This search targets a mean nearest-neighbour distance of 2.5637 Å, within 0.0020 Å, for Hg2PBr (R3m), varying the biaxial strain in the (0001) plane. All runs use PBE+D3(BJ) in Quantum ESPRESSO 7.5. Calculations are available only at the following settings: -1.5, 0, +1.5 and +3 %.

The first run, at 0 %, gives 2.5765 Å. It is known that stretching a crystal usually moves its atoms apart. As the value was too high, the search moved to -1.5 %, and the result was 2.5648 Å. This meets the target within the tolerance. In total, two runs were needed.